### Search over biaxial strain in the (001) plane for a target minimum direct gap of Al2InN3 (Cmc2_1)

At which biaxial strain in the (001) plane does the minimum direct gap of Al2InN3 (Cmc2_1) reach 2.07 eV, within 0.03 eV? Calculations with PW91 in SIESTA are used to find it. The crystal structures had been relaxed beforehand with PBE. Runs are possible at -1.5, 0, +1.5 and +3 % only.

At 0 %, the result is 2.26 eV. Too high. To find the direction, a second run follows at +3 %, giving 1.85 eV. From the last two runs, a linear estimate gives roughly +1.4 %. The closest setting that can be used is +1.5 %. It yields 2.05 eV. This is within the tolerance, and the search ends after three runs.